**Finding the shear strain between [11-20] and [1-100] that gives MoSi3C4 (P3m1) a chosen mean nearest-neighbour distance**

At which shear strain between [11-20] and [1-100] does the mean nearest-neighbour distance of MoSi3C4 (P3m1) reach 1.900 Å, within 0.001 Å? Calculations with PET-OMat-S in UPET 0.3.1 answer this. Runs can be made at 0, +2.25, +4.5 and +6.75 % only.

At +6.75 %, the first result is 1.895 Å. A result that is too low at an extreme setting leaves settings on one side only. The search therefore continued with +4.5 %. This run gave 1.900 Å. This is within the tolerance, and the search ended.